Tuning the volume per atom of ZrTi2Pb3O9 (P4mm) by strain along [001] under uniaxial stress

This search concerned the strain along [001] under uniaxial stress needed for ZrTi2Pb3O9 (P4mm) to reach a volume per atom of 14.883 Å³, within 0.010 Å³. The volume per atom was calculated with MACE-MPA-0, using MACE. The calculations were restricted to the settings 0, +0.8, +1.6 and +2.4 %, and no other values were accessible.

The first value obtained, at 0 %, was 14.737 Å³. The value so far was too low. Since stretching a crystal usually gives it more volume, the next run used +0.8 %, which gave 14.806 Å³. Drawing a straight line through the last two results placed the target near +1.69 %. The closest setting available was +1.6 %, and it gave 14.878 Å³. The search was therefore finished, having reached 14.883 Å³ within the tolerance.